Which of 12 crystals that contain zinc has a formation energy of -1.592 eV/atom within 0.070 eV/atom? To answer this, the formation energy was calculated candidate by candidate using PBEsol in VASP.

The table below lists the volume per atom of each candidate as known from earlier calculations.

| candidate | structure | volume per atom (Å³) |
|---|---|---|
| ZnCuSn4O10 | Amm2 | 13.161 |
| TiZn2SnO6 | R3 | 10.880 |
| ZnCu2SnSeS3 | C2 | 20.206 |
| Sc4ZnCdO8 | R3m | 12.578 |
| ZnCu3F8 | Cmmm | 11.309 |
| Mg2ZnCd3Te2Se4 | Cm | 28.392 |
| Zn2AlAg2As | P4mm | 16.941 |
| ZnGeSe3 | R3c | 21.269 |
| MgZn3S4 | R3m | 20.034 |
| Li4ZnFeO4 | P-3m1 | 8.590 |
| ZnCdC2O6 | R-3 | 10.360 |
| ZnSn4Te4Se | R3m | 28.433 |

The choice of candidates relied on earlier results for crystals that contain zinc, in which the formation energy is mostly higher where the volume per atom is larger.

The calculation for ZnGeSe3, taken first, yields -0.210 eV/atom. The value lies above the target. ZnCdC2O6, whose volume per atom is smaller at 10.360 Å³, was calculated next and gives -1.462 eV/atom. A straight line through the last two results puts the target at a volume per atom of about 9.227 Å³. Of the remaining candidates, Li4ZnFeO4 (8.590 Å³) comes nearest and gives -1.591 eV/atom. With this result within the tolerance, the search is complete. It required three runs.